## Choosing the pressure for a set minimum optical phonon frequency in ZrHfMo4 (F-43m)

At which pressure does the minimum optical phonon frequency of ZrHfMo4 (F-43m) reach 144.7 cm⁻¹, within 0.7 cm⁻¹? Calculations with PBEsol in the unnamed code answer this. Results can be obtained at 0, 5, 10 and 15 GPa only.

At 15 GPa, the first calculation gives 153.6 cm⁻¹.

The first run used an end setting. Its result is too high. So the remaining candidates all lie on one side. The run at 5 GPa comes next. It yields 144.4 cm⁻¹. The result is close enough to the target. No further runs are needed.